**Finding the biaxial strain in the (001) plane at which Ni3PdSi4 (Pm) reaches a target density**

I looked for the biaxial strain in the (001) plane that brings the density of Ni3PdSi4 (Pm) to 6.205 g/cm³, within 0.008 g/cm³, using PET-OMat-S in UPET 0.3.1 and trying one setting after another. Runs are possible only at 0, +1, +2 and +3 %, so that is the set of settings to choose from.

My starting point was +2 %, and the result there was 6.258 g/cm³. The value so far was too high, and since stretching a crystal usually lowers its density, the next setting had to lie on the side that corrects this. I chose +3 %, which gave 6.205 g/cm³. Since this lies within the tolerance, the search was complete after two runs.